## Searching magnesium-doped crystals that contain oxygen for a target change in volume per atom

Here the question is which of 12 magnesium-doped crystals that contain oxygen gives a change in volume per atom of -1.538 %. A deviation of 0.100 % is allowed. The change in volume per atom is calculated candidate by candidate, using MACE-MPA-0 in MACE.

The table below shows the distance to the site's neighbours for each candidate. These values come from earlier calculations.

| candidate | crystal structure | defect | mean distance to neighbours (Å) |
|---|---|---|---|
| FeBO3 | R-3c | Mg-doped, cell of 40 atoms | 2.12 |
| Na2TaNbO6 | R3 | Mg-doped, cell of 30 atoms | 2.21 |
| Cu2O | Pn-3m | Mg-doped, cell of 24 atoms | 1.91 |
| SrTiO3 | cubic perovskite | Mg-doped, cell of 35 atoms | 2.74 |
| Li2ZrTeO6 | R3 | Mg-doped, cell of 40 atoms | 2.06 |
| GaInO3 | R32 | Mg-doped, cell of 40 atoms | 2.15 |
| Li2TaNbO6 | R3 | Mg-doped, cell of 40 atoms | 2.12 |
| LaAl2BiO6 | R32 | Mg-doped, cell of 40 atoms | 2.17 |
| Sc2AlInO6 | R3 | Mg-doped, cell of 40 atoms | 2.16 |
| NaBiO3 | R-3 | Mg-doped, cell of 30 atoms | 2.20 |
| LiAlO2 | P3m1 | Mg-doped, cell of 36 atoms | 2.08 |
| Ga2O3 | R-3c | Mg-doped, cell of 40 atoms | 2.08 |

Among magnesium-doped crystals that contain oxygen, a larger distance to the site's neighbours mostly goes with a smaller change in volume per atom. Earlier results show this. We use it to pick the next candidate.

1. The first candidate is Mg-doped Ga2O3. Its change in volume per atom comes out at 0.594 %.
2. The value is too high. The next crystal, Mg-doped Na2TaNbO6, has a larger distance to the site's neighbours: 2.21 Å. It gives -1.556 %.

The value lies within the tolerance. The crystal we wanted has been found.